# The density of Hf2SiGeO8 (P-4m2) as a function of the biaxial strain in the (001) plane

We seek the biaxial strain in the (001) plane at which Hf2SiGeO8 (P-4m2) attains a density of 6.84 g/cm³, within 0.01 g/cm³, using PBEsol calculations in VASP. Calculations are, however, available only at 0, +0.5, +1 and +1.5 %, so the answer must be drawn from these settings alone.

The calculation at +0.5 % returns 6.87 g/cm³.
Because stretching a crystal usually lowers its density, a value that is too high indicates which side of the range to explore. The next run, at +1 %, yields 6.84 g/cm³.
This falls within the tolerance, and the search concludes after two runs.